We search 11 crystals that contain gallium for a minimum direct gap of 1.3 eV, within 0.2 eV, calculating one candidate at a time with G0W0@PBE in VASP. Before these calculations, we relax the crystal structures with r2SCAN. The mean atomic mass is known for all candidates. The table collects it.

```json
[
  {"candidate": "AlGa3O6 (R3)", "mean atomic mass (u)": 33.21},
  {"candidate": "GaHO2 (Pmn2_1)", "mean atomic mass (u)": 25.68},
  {"candidate": "YScGaN3 (Imm2)", "mean atomic mass (u)": 40.93},
  {"candidate": "GaAl3N4 (P-4m2)", "mean atomic mass (u)": 25.84},
  {"candidate": "Ga3AlAs4 (P-43m)", "mean atomic mass (u)": 66.98},
  {"candidate": "Ga2O3 (R-3c)", "mean atomic mass (u)": 37.49},
  {"candidate": "Ga2In2AsP3 (Pm)", "mean atomic mass (u)": 67.12},
  {"candidate": "GaCuSeS (Pmm2)", "mean atomic mass (u)": 61.08},
  {"candidate": "GaIn3As2P2 (Pmm2)", "mean atomic mass (u)": 78.25},
  {"candidate": "AlGaS3 (Cc)", "mean atomic mass (u)": 38.58},
  {"candidate": "Al2Ga2As3P (P-4m2)", "mean atomic mass (u)": 56.14}
]
```

Earlier results for crystals that contain gallium show that those with a higher mean atomic mass mostly have a smaller minimum direct gap. We use this to guide the choice. We begin the search with AlGaS3 and obtain 3.7 eV. We need a lower value, so we choose GaCuSeS, with a higher mean atomic mass of 61.08 u. Its result is 0.7 eV. The last two results, on a straight line, place the target at a mean atomic mass near 56.58 u. Al2Ga2As3P lies closest with 56.14 u and gives 1.9 eV. With a target of 1.3 eV, the results and the search rule bound the mean atomic mass below by 56.14 u and above by 61.08 u. No untried candidate lies within these bounds, so the search stops after three runs without a result. The closest result is that of Al2Ga2As3P, 1.9 eV.